Among 9 crystals of three elements, we seek one whose Young's modulus is 175.7 GPa, to within 10.0 GPa. Runs in UPET with PET-MAD-S 1.6 give the Young's modulus candidate by candidate.

Earlier calculations give the mean nearest-neighbour distance of each candidate:

| candidate | structure | mean nearest-neighbour distance (Å) |
|---|---|---|
| In2AsP | P2_1/m | 2.459 |
| Pb2NCl | R-3m | 2.733 |
| Hf5SnC6 | P-62m | 2.213 |
| ScTaH2 | Pmmm | 1.925 |
| KGeI3 | cubic perovskite | 3.191 |
| TaNbW12 | Cmmm | 2.752 |
| HfTa5C6 | P-3m1 | 2.237 |
| AgBiF4 | Pmn2_1 | 2.342 |
| Si2Ge3Sn | C222_1 | 2.446 |

Earlier results on crystals of three elements guide the selection. Where the mean nearest-neighbour distance is larger, the Young's modulus is mostly lower.

The search begins with Pb2NCl, whose Young's modulus is 41.1 GPa. The result falls short of the target. We move to a smaller mean nearest-neighbour distance and pick AgBiF4 (2.342 Å), which gives 49.4 GPa. That is too low, so the next candidate has a smaller mean nearest-neighbour distance: ScTaH2, at 1.925 Å. It gives 169.7 GPa. This crystal is the one the search looks for, and the search ends after three runs.